We want the biaxial strain in the (001) plane at which the mean nearest-neighbour distance of W3Mo2 (Fmmm) reaches 2.6710 Å, within 0.0040 Å, and we find it with PBEsol calculations in VASP. The settings we can actually compute are -3, -2, -1 and 0 %, and that is the full list.

The first run, at -3 %, gives 2.6437 Å.

Right now we are too low. Here the physics helps: stretching a crystal usually moves its atoms apart. That points us to -2 %, which gives 2.6709 Å. We now hit 2.6710 Å within the tolerance, which finishes the search after two runs.